## Tuning the minimum direct gap of SiGeO4 (Cmmm) by biaxial strain in the (001) plane

The question is which biaxial strain in the (001) plane brings the minimum direct gap of SiGeO4 (Cmmm) to 2.56 eV, within 0.01 eV. It is answered by WC calculations carried out with FLEUR MaX-R8.1. The crystal structures had been relaxed with PBE before these calculations. Runs are available at -0.8, 0, +0.8 and +1.6 % and at no intermediate or further settings.

The first calculation is done at 0 % and gives 2.65 eV. The result is too high. A second run at -0.8 % is needed to see the direction of the change and gives 2.75 eV.

A linear estimate based on the last two runs gives +0.72 %. This is rounded to the nearest available setting, +0.8 %, which gives 2.56 eV. This is sufficiently close to the target of 2.56 eV, so the search ends after three runs.